We calculate the shear modulus of 10 crystals that contain zirconium one by one with PET-OMAD-S in UPET 0.3.1 until one lands within 4.0 GPa of 91.6 GPa.

For each candidate, the formation energy is known from earlier calculations and appears in the following table.

```
candidate     structure  formation energy (eV/atom)
ZrTiN2             R-3m                      -1.923
CaZrIr4           F-43m                      -0.536
ZrTiSi2          P2_1/m                      -0.915
ZrTa               Cmmm                       0.131
ZrHfTi2Si4         Pmmm                      -0.573
ZrHf2C2N          P-3m1                      -1.370
Zr2HfTiSi3Ge         Pm                      -0.897
ZrTi4Nb3N8          R3m                      -1.664
ZrHfTiN3           Imm2                      -1.927
MgScZr6Si8           C2                      -0.872
```

Earlier results show a trend within crystals that contain zirconium. A higher formation energy mostly comes with a lower shear modulus, which points to the next candidate.

Starting with ZrHf2C2N, we obtain 163.2 GPa.

Above target. Next comes CaZrIr4, with a higher formation energy (-0.536 eV/atom), and the result is 88.3 GPa.

This crystal meets the target of 91.6 GPa, so the search ends after two runs.